At what pressure does the density of states near the Fermi level of ReMoS4 (P-6m2) reach 0.526 states/eV per atom, within 0.006 states/eV per atom? Calculations with optB88-vdW in CP2K 2026.2 are used to answer this. Structural relaxation was done separately, with PBE+D3(BJ), before these calculations. Calculations are available only at 0, 2, 4 and 8 GPa.

The search begins at 4 GPa, with a result of 0.487 states/eV per atom.
The result is too low. With only one point the direction is unknown, so the next run is at 8 GPa, giving 0.447 states/eV per atom.
From a linear estimate through the last two points, the target lies at about 0.1 GPa. The run at the nearest available setting, 0 GPa, gives 0.570 states/eV per atom.
Drawing a straight line through the last two results gives about 2.9 GPa for the target. We use 2 GPa, the nearest available setting, and obtain 0.522 states/eV per atom.
This meets the target of 0.526 states/eV per atom within the tolerance, and no further runs are needed.